**A target elastic constant C11 among crystals of space group R3m**

We search 9 crystals of space group R3m for one with an elastic constant C11 of 64.7 GPa, within 9.0 GPa. One candidate at a time is calculated with SevenNet-l3i5 in SevenNet 0.13.0. The table below lists the volume per atom for each candidate. These values come from earlier calculations.

```
candidate    volume per atom (Å³)
SiSnC2                      13.20
Mg2Zn3O5                    12.35
Si3GeSn2C4                  14.65
RuBiO3                      13.61
ZrTi2Cr2N5                   9.77
BeGeAs2                     20.40
Zn3Cd2Te2S3                 26.27
MgZn4Se5                    24.29
Hg5Te4S                     34.94
```

Earlier results for crystals of space group R3m show that those with a larger volume per atom mostly have a lower elastic constant C11. This rule guides the choice of the next candidate.

1. We start with Si3GeSn2C4, which gives 226.0 GPa.
2. The result is above the target. The next choice is a crystal with a larger volume per atom: Zn3Cd2Te2S3, at 26.27 Å³. It gives 67.4 GPa.

No further crystals need to be checked, because this result is within the tolerance. This crystal is the one that was looked for.